**Crystals that contain indium with a chosen shear modulus**

The task is to find, among 11 crystals that contain indium, one with a shear modulus of 163.34 GPa, within 2.00 GPa. Candidates are calculated one by one with PET-MAD-S 1.6 in UPET 0.3.1. We start from known values. Earlier calculations give the following mean nearest-neighbour distance for the candidates:

```
candidate           mean nearest-neighbour distance (Å)
GaIn6As5N2 (R3m)                                   2.40
Ga2InBi2P (P3m1)                                   2.60
In2CuAg (Pmm2)                                     2.82
YIn2N3 (Cmcm)                                      2.20
Al2In3Sb3As2 (R3m)                                 2.63
ScAl4InN6 (C2/m)                                   2.03
Ga2InAg3C3 (P-62m)                                 2.08
In2Cu2Se3S (C2)                                    2.39
Al2GaInSb4 (P-4m2)                                 2.69
AlGa2InSb4 (R3m)                                   2.68
InTe (rock salt)                                   3.12
```

Earlier results for crystals that contain indium show a trend. Those with a larger mean nearest-neighbour distance mostly have a lower shear modulus. This guides the choice.

The first candidate is In2CuAg. Its shear modulus comes out at 20.13 GPa. The result is below the target. So the next pick is ScAl4InN6, with a smaller mean nearest-neighbour distance of 2.03 Å. It gives 164.29 GPa. ScAl4InN6 reaches the target with 164.29 GPa.